Goal: find which of 11 crystals of the Cu3Au type has a maximum zone-centre phonon frequency without LO shift of 330 cm⁻¹, within 9 cm⁻¹. The maximum zone-centre phonon frequency without LO shift is calculated for one candidate at a time with AM05 in SIESTA. Known volume per atom of the candidates, taken from earlier calculations:

\begin{tabular}{lr}
\hline
candidate & volume per atom (Å³) \\
\hline
CaPb3 & 29.57 \\
BaPb3 & 32.74 \\
ZnAl3 & 15.37 \\
YSn3 & 25.18 \\
ZnPt3 & 14.46 \\
LaIn3 & 26.29 \\
Cu3Au & 12.79 \\
LaPb3 & 29.78 \\
Fe3Pt & 12.31 \\
Cu3Ag & 12.69 \\
Ni3Si & 10.37 \\
\hline
\end{tabular}

The choice follows earlier results for crystals of the Cu3Au type: those with a larger volume per atom mostly have a lower maximum zone-centre phonon frequency without LO shift.

The first candidate is YSn3. Its maximum zone-centre phonon frequency without LO shift comes out as 153 cm⁻¹. To raise the result, the next crystal has a smaller volume per atom: Ni3Si, at 10.37 Å³. Its calculation gives 328 cm⁻¹. Close enough to 330 cm⁻¹, so this crystal is the one looked for.